# Finding a crystal with the wanted shear modulus among crystals of the CsCl type

Using PET-OMAD-S in UPET, we go through 14 crystals of the CsCl type one at a time, looking for a shear modulus of 69.12 GPa within 2.00 GPa.

The table lists the mean nearest-neighbour distance of each candidate, as known from earlier calculations.

| candidate | mean nearest-neighbour distance (Å) |
|---|---|
| CaPd | 3.00 |
| LiPb | 3.04 |
| GaRh | 2.59 |
| LaAu | 3.23 |
| CuIr | 2.54 |
| RbBr | 3.53 |
| SrTl | 3.49 |
| PdSi | 2.62 |
| ScIr | 2.76 |
| YAu | 3.07 |
| HfRu | 2.78 |
| BeCu | 2.31 |
| YAg | 3.10 |
| YCu | 2.97 |

Among crystals of the CsCl type, a larger mean nearest-neighbour distance mostly goes with a lower shear modulus, according to earlier results. That helps us pick the next candidate. First up is SrTl, with a shear modulus of 10.96 GPa. That is too low, so next we take a crystal with a smaller mean nearest-neighbour distance: ScIr, whose mean nearest-neighbour distance is 2.76 Å. It gives 64.03 GPa. By a linear estimate, the target should sit at a mean nearest-neighbour distance near 2.69 Å. So we try PdSi, whose mean nearest-neighbour distance of 2.62 Å is closest, and obtain 17.68 GPa. For PdSi, the value went the wrong way despite the rule of thumb. Clearly the mean nearest-neighbour distance does not decide everything, and the search continues. Since the result is below the target, we pick BeCu, with a smaller mean nearest-neighbour distance of 2.31 Å. Result: 68.14 GPa. That matches 69.12 GPa within the tolerance, so this crystal is our answer.